Goal: the biaxial strain in the (001) plane where Si7Ge (P-43m)'s volume per atom comes to 19.9 Å³, within 0.1 Å³. Calculations are done with r2SCAN in GPAW. The available settings are -2.4, -1.2, 0, +1.2 and +2.4 %, and no others.

Start at 0 %. The result is 20.5 Å³. So far the value is too high. Since stretching a crystal usually gives it more volume, we move to -1.2 %. The result is 20.2 Å³.

A straight line through the last two runs reaches the target at about -2.4 %. The nearest available setting is -2.4 %. It gives 19.9 Å³. That is close enough. The search took three runs.